The pressure at which PdPb2 (I4/mcm) reaches a target mean nearest-neighbour distance

We sought the pressure at which the mean nearest-neighbour distance of PdPb2 (I4/mcm) reaches 2.9189 Å, within 0.0010 Å, using PBEsol calculations in VASP 6.6.1. Only the settings 0, 0.5, 1 and 2 GPa can be computed.

We started at 0 GPa and obtained 2.9408 Å. So far the result is too high. It is known that pressure usually brings the atoms closer together. The search therefore moves to 1 GPa. There the value is 2.9297 Å. The last two runs define a straight line that meets the target at roughly 1.97 GPa. The nearest setting we could use was 2 GPa, and it gave 2.9187 Å. This lies within the tolerance of the target value. No further runs are needed.